The target is a formation energy of -2.609 eV/atom, within 0.100 eV/atom. The candidates are 15 crystals of space group P2. They are calculated one after the other with r2SCAN in GPAW.

The following table gives the mean atomic mass, known in advance, for all candidates:

\begin{tabular}{lr}
\hline
candidate & mean atomic mass (u) \\
\hline
TaNbAl2O8 & 37.98 \\
TiTaVSi6 & 49.81 \\
Hf3SnO8 & 65.18 \\
SnSiO4 & 35.13 \\
GeSnO4 & 42.56 \\
ZrTiSi2Ge2 & 56.75 \\
Hf2GeSnO8 & 56.36 \\
ZrTaWSi6 & 69.39 \\
ZrHfTi2Si4Ge4 & 64.03 \\
Cd6TeSe3S2 & 91.92 \\
ZrTiTa4Si12 & 66.66 \\
Hf3WSi5Ge3 & 89.80 \\
HfSiO4 & 45.10 \\
SiGe3O8 & 31.16 \\
NbSiO4 & 30.83 \\
\hline
\end{tabular}

Among crystals of space group P2, those with a higher mean atomic mass mostly have a higher formation energy. We use this trend to choose the next candidate.

The search begins with ZrTaWSi6. The result is -0.391 eV/atom. The result is above the target, so we pick a crystal with a lower mean atomic mass. This is SiGe3O8, with 31.16 u. It yields -2.014 eV/atom. Above target. We move to a lower mean atomic mass and calculate NbSiO4, at 30.83 u. This gives -2.611 eV/atom. Its result meets the target of -2.609 eV/atom. This crystal is the answer.